Required pressure for a target lattice parameter b in FeRuSb2O6 (C2/m)

Task: find the pressure at which the lattice parameter b of FeRuSb2O6 (C2/m) reaches 5.242 Å, within 0.010 Å. Calculations use PBE in VASP. We can run at 0, 5, 10 and 20 GPa and at no other setting.

The first run is at 20 GPa. It gives 5.213 Å. The value so far is too low. Since pressure usually shortens the lattice parameters, the next setting is 5 GPa. It gives 5.318 Å.

Bracket: 5 GPa to 20 GPa. Next setting inside the bracket: 10 GPa. Result: 5.281 Å. The search ends without a match. 10 GPa and 20 GPa are neighbours, and their results bracket 5.242 Å. Both miss the tolerance. The closest is 20 GPa at 5.213 Å. Linear interpolation puts the target near 15.7 GPa.

For reference, each run is listed below in sequence.

```
pressure (GPa)  b (Å)
20              5.213
5               5.318
10              5.281
```